At which pressure does the change in volume per atom of TaAsF8 (Cmmm) reach -4.8 %, within 0.5 %? We answer this with PBE+D3(BJ) calculations in GPAW 26.7.0. Calculations are available only at 0.5, 1, 1.5 and 2 GPa.

The first run, at 1 GPa, gives -6.1 %.

This is too low, and one run does not show which direction raises it. A second run at 2 GPa gives -10.4 %.

Linear estimation from the two latest runs gives about 0.70 GPa. The nearest available setting is 0.5 GPa, which returns -3.4 %.

The search ends without a matching setting. Adjacent settings 0.5 GPa and 1 GPa bracket the target of -4.8 %, yet both miss the tolerance. The nearer result belongs to 1 GPa (-6.1 %), and interpolation gives an estimate of about 0.76 GPa.

Below, the runs appear in the order in which they were made.

| pressure (GPa) | change in volume (%) |
|---|---|
| 1 | -6.1 |
| 2 | -10.4 |
| 0.5 | -3.4 |